### Strain along [100] under uniaxial stress and the minimum direct gap of CdZnS2 (P-4m2)

For CdZnS2 (P-4m2), the strain along [100] under uniaxial stress is sought at which the minimum direct gap equals 2.246 eV, with a tolerance of 0.008 eV. The values are obtained from calculations with HSE06@PBE in GPAW 26.7.0. The atomic positions and cell shapes were taken from earlier relaxations carried out with PBE. The set of permitted settings comprises -4.5, -3, -1.5 and 0 % and nothing beyond these.

A first calculation is carried out at 0 % and returns 2.340 eV. Because the initial run employed an extreme setting and its result exceeded the target, the search can continue in one direction only. The setting −1.5 % is taken next and yields 2.301 eV. A straight line through the last two runs reaches the target at about −3.6 %. The nearest available setting is −3 %, which gives 2.251 eV. The result is therefore close enough to the target of 2.246 eV, and the search ends after three runs.